For Ba2TiTaO6 (P4/mmm), we search for the biaxial strain in the (001) plane that yields a density of 7.406 g/cm³, allowing a deviation of 0.010 g/cm³. Each trial is a calculation with PBE in Quantum ESPRESSO 7.5. In answering it, we can draw only on calculations at -1, 0, +1 and +2 %, the settings at which runs are possible.

Starting at 0 %, we obtain 7.311 g/cm³. The result up to this point is too low. It is known that stretching a crystal usually lowers its density, so the setting has to be shifted accordingly, and with −1 % the calculation gives 7.407 g/cm³. That is within the tolerance around the target of 7.406 g/cm³, which brings the search to an end. By interpolating between the results, we estimate that 7.406 g/cm³ exactly would correspond to about −0.99 %.